The aim was to identify the biaxial strain in the (001) plane at which ZrNbN2 (P4/mmm) has a mean nearest-neighbour distance of 2.2316 Å, within 0.0020 Å. To this end, PW91 calculations were carried out with Quantum ESPRESSO 7.5. The available settings are restricted to 0, +1.2, +2.4 and +3.6 %.

A value of 2.2539 Å resulted from the initial run at 0 %. The first run sat at the edge of the available settings and exceeded the target. The search therefore moved inward to +1.2 %, where the result was 2.2416 Å.

A straight line through the last two runs reaches the target at about +2.2 %. The nearest available setting, +2.4 %, gave 2.2303 Å. The deviation from the target of 2.2316 Å is smaller than the tolerance, and the search was stopped at this point.